Among 10 films with (010) faces, I wanted to find one with an electron affinity of 4.50 eV, allowing 0.07 eV. Rather than calculating all of them, I computed the electron affinity with PBEsol in VASP 6.6.1 for one candidate after another. From earlier calculations, the band gap of each candidate is already known. I list these values in the following table.

```
candidate,crystal structure,film,band gap (eV)
Hg4TeSeS2(010),Cm,6.5 Å,0.78
AlGaB2N4(010),Cm,5.7 Å,2.48
Al2In3SbAs4(010),Cm,6.4 Å,0.27
Al2SiGeO7(010),Cm,11.8 Å,2.91
Al2Ga3As5(010),Cm,4.0 Å,1.63
TiSiO4(010),Cmmm,12.6 Å,1.05
Al2GaP3(010),Imm2,17.4 Å,1.04
LiLa2TaO6(010),P2_1/c,11.5 Å,3.49
Ga3In2As5(010),Cm,4.1 Å,1.49
GaIn2BiSb2(010),Imm2,9.2 Å,0.25
```

In earlier results for films with (010) faces, the band gap and the electron affinity have mostly moved in opposite directions, a larger band gap going with a smaller electron affinity. I follow this trend in picking the next candidate.

A first calculation, for Al2In3SbAs4(010), gives 4.78 eV. Too high. The next choice is therefore Hg4TeSeS2(010), with a larger band gap of 0.78 eV. Its result is 4.53 eV. With this, I have found the crystal sought. The search took two runs.